The band gap is to be calculated, candidate by candidate, for 15 crystals of space group C2/m that contain chlorine until one matches 1.672 eV within 0.200 eV. All runs use PBEsol in GPAW.

Previous calculations provide the following values of formation energy for the candidates:

```json
[
  {"candidate": "Ba4Cu2P3Cl3", "formation energy (eV/atom)": -1.24},
  {"candidate": "Bi4PClO4", "formation energy (eV/atom)": -0.97},
  {"candidate": "Na6I5Cl", "formation energy (eV/atom)": -1.49},
  {"candidate": "Li3Cu2Cl5", "formation energy (eV/atom)": -1.24},
  {"candidate": "Na5Br2Cl3", "formation energy (eV/atom)": -1.78},
  {"candidate": "Li4BrCl3", "formation energy (eV/atom)": -1.83},
  {"candidate": "Cu2Ag3Cl5", "formation energy (eV/atom)": -0.40},
  {"candidate": "Na2Ag3Cl5", "formation energy (eV/atom)": -0.99},
  {"candidate": "BaFe2P2Cl2", "formation energy (eV/atom)": -0.65},
  {"candidate": "RbK5Cl6", "formation energy (eV/atom)": -2.00},
  {"candidate": "Rb6Br5Cl", "formation energy (eV/atom)": -1.86},
  {"candidate": "Sr2CN2Cl2", "formation energy (eV/atom)": -1.64},
  {"candidate": "In2ICl", "formation energy (eV/atom)": -0.69},
  {"candidate": "Cs2CrFeCl6", "formation energy (eV/atom)": -1.39},
  {"candidate": "Ba4Co2P3Cl3", "formation energy (eV/atom)": -1.16}
]
```

Among crystals of space group C2/m that contain chlorine, previous calculations indicate that those with a higher formation energy tend to have a smaller band gap. The search uses this trend.

We start with Sr2CN2Cl2, which gives 4.258 eV. Too high: the next candidate needs a higher formation energy. Na2Ag3Cl5, at -0.99 eV/atom, yields 1.570 eV. With the target of 1.672 eV met, this crystal is the one sought, found after two runs.